There are 9 crystals that contain yttrium. We need one with a c-axis lattice thermal conductivity at 300 K of 6.6 W/(m K) within 0.2 W/(m K). Each candidate is run separately with PET-OMAD-S in UPET. The candidates and their transverse speed of sound, as found in earlier calculations, are as follows.

\begin{tabular}{lrr}
\hline
candidate & structure & transverse speed of sound (km/s) \\
\hline
Y2O3 & P-3m1 & 2.92 \\
YTlSe2 & R-3m & 1.86 \\
YSc3InN5 & R3m & 4.67 \\
CsYSe2 & R-3m & 2.16 \\
YTlTe2 & R-3m & 1.71 \\
YSc2In2N5 & R-3m & 4.14 \\
RbYS2 & R-3m & 2.69 \\
YTlS2 & R-3m & 2.16 \\
YScAl2N4 & R-3m & 5.09 \\
\hline
\end{tabular}

The choice follows a trend seen in earlier results. For crystals that contain yttrium, those with a higher transverse speed of sound mostly have a higher c-axis lattice thermal conductivity at 300 K.

The first run is on YTlTe2. It gives 1.1 W/(m K). Too low. We choose YSc3InN5, with a higher transverse speed of sound of 4.67 km/s. It gives 7.0 W/(m K). By a straight line through the last two results, the target lies near 4.47 km/s in transverse speed of sound. YSc2In2N5 is closest at 4.14 km/s. It gives 6.5 W/(m K). This is the crystal that was looked for. The search ends after three runs.